This study searches for the strain along [100] under uniaxial stress that brings the mean nearest-neighbour distance of Ga3In2As5 (C2) to 2.477 Å, to within 0.001 Å, using PBEsol calculations in VASP. Only the settings -3.6, -2.4, -1.2 and 0 % were available for the runs.

Starting from 0 %, the first result is 2.490 Å.

At this point the result is too high. It is known that stretching a crystal usually moves its atoms apart. This points the search toward -2.4 %, where the value is 2.481 Å.

According to a straight line through the previous two runs, the target lies at about -3.5 %. At -3.6 %, the setting closest to this, the calculation gives 2.477 Å.

This meets the target of 2.477 Å within the tolerance, so the search stops after three runs.